Which of the crystals of the CdI2 type has the wanted Fermi velocity?

The goal here is to find, among 10 crystals of the CdI2 type, a crystal with a Fermi velocity of 12.65 ×10⁵ m/s, within 0.30 ×10⁵ m/s. Each candidate is calculated separately with WC in SIESTA 5.4.2. For each candidate we already have the mean nearest-neighbour distance from previous calculations:

| candidate | mean nearest-neighbour distance (Å) |
|---|---|
| MgSi2 | 2.5386 |
| Mo2C | 2.1085 |
| NaGe2 | 2.7087 |
| GaSi2 | 2.7492 |
| MnCo2 | 2.4048 |
| LiSi2 | 2.5065 |
| Ga2Cu | 2.5476 |
| Al2In | 2.9137 |
| SrSi2 | 2.6643 |
| CaSi2 | 2.5992 |

Among crystals of the CdI2 type, earlier results suggest that the Fermi velocity is mostly higher when the mean nearest-neighbour distance is larger. The search makes use of this trend.

The search starts with CaSi2, which gives 6.59 ×10⁵ m/s.

Too low. The next choice is Al2In, with a larger mean nearest-neighbour distance of 2.9137 Å, and it yields 13.18 ×10⁵ m/s.

Too high. The next choice is GaSi2, with a smaller mean nearest-neighbour distance of 2.7492 Å, and it yields 12.49 ×10⁵ m/s.

That is close enough to 12.65 ×10⁵ m/s, and the search among the crystals is complete.